On the thickness of a film with (11-20) faces at which MgCdSe2 (R3m) attains a set electron affinity

The search concerns MgCdSe2 (R3m): which thickness of a film with (11-20) faces gives an electron affinity of 3.80 eV, within 0.02 eV? It is carried out with HSE06@PBE in GPAW. The geometries used here come from an earlier relaxation with r2SCAN. Runs can be performed at the following settings only: 4.3, 6.5, 8.6 and 10.8 Å.

A first run at 4.3 Å gives 3.38 eV. An extreme setting was used first and produced a result below the target. Only one side of the range is left to search. 6.5 Å gave 3.57 eV. The step went the right way and fell short, so 8.6 Å is tried next. It gives 3.76 eV. The direction was right, the step too short. The next run, at 10.8 Å, gives 3.81 eV. The target is reached within the tolerance, and the search is stopped.

A summary of every run is given below, in the order of execution.

| thickness (Å) | electron affinity (eV) |
|---|---|
| 4.3 | 3.38 |
| 6.5 | 3.57 |
| 8.6 | 3.76 |
| 10.8 | 3.81 |